Solving for shear strain between [001] and [100]: the mean nearest-neighbour distance of ZrHfCo4Si4 (Cmmm)

We look for the shear strain between [001] and [100] that brings the mean nearest-neighbour distance of ZrHfCo4Si4 (Cmmm) to 2.3624 Å within 0.0009 Å, using PET-OMat-S in UPET 0.3.1. Only 0, +2.25, +4.5 and +6.75 % are available as settings for the runs.

A first run at 0 % returns 2.3687 Å.

The run at the extreme setting returns a value above the target. This leaves settings on one side only, and the next candidate there is +4.5 %. It yields 2.3565 Å.

The linear estimate from the last two runs points to about +2.3 %. We run at +2.25 %, the closest available setting, and obtain 2.3622 Å.

With this run the target 2.3624 Å is met within the tolerance. The search is complete after three runs.